We want the biaxial strain in the (001) plane that brings the Fermi velocity of ScRu (CsCl type) to 5.155 ×10⁵ m/s, to within 0.007 ×10⁵ m/s. Calculations with PBE in CP2K 2026.2 are used to find it. Only the settings -1, -0.5, 0, +0.5 and +1 % can be used for runs.

At 0 %, the first calculation gives 5.129 ×10⁵ m/s. Since the result is too low and a single point says nothing about the direction, we add a run at +1 %, which gives 5.047 ×10⁵ m/s. The linear estimate from the last two runs is about -0.32 %, so the next run is at -0.5 %, the nearest available setting. It gives 5.157 ×10⁵ m/s. That is close enough to 5.155 ×10⁵ m/s to fall within the tolerance, and the search stops after three runs.